Question: which of 13 crystals of three elements has a density of 5.394 g/cm³, within 0.200 g/cm³? The density is calculated with SevenNet-0 in SevenNet, one candidate at a time.

The table lists the known mean atomic mass of each candidate.

```
candidate  structure  mean atomic mass (u)
ZrTi2O6         C222                  31.4
Ca6TiO8        Fm-3m                  27.8
Y2SiGe          Amm2                  69.6
MnAl4Ag       I4/mmm                  45.1
LaNi2Si2      I4/mmm                  62.5
CuCrO2          R-3m                  36.9
LuInO3      P6_3/mmc                  67.6
V2CrFe        P4/mmm                  52.4
TaW2Mo          P2/m                 161.1
AlB2N3         I-4m2                  15.1
Mg5Cu2O7        C2/m                  25.8
ScFeGe         P-62m                  57.8
In3As2N         P3m1                  84.7
```

In earlier results for crystals of three elements, mean atomic masses and densities mostly rise together. A higher mean atomic mass thus suggests a higher density.

1. For Ca6TiO8, the first candidate, the density is 3.219 g/cm³.
2. Too low, so next a crystal with a higher mean atomic mass: V2CrFe, at 52.4 u. It gives 7.328 g/cm³.
3. A straight line through the last two results puts the target at a mean atomic mass of about 40.8 u. Of those left, CuCrO2 (36.9 u) is nearest and gives 5.326 g/cm³.

This crystal meets the target 5.394 g/cm³, and the search ends.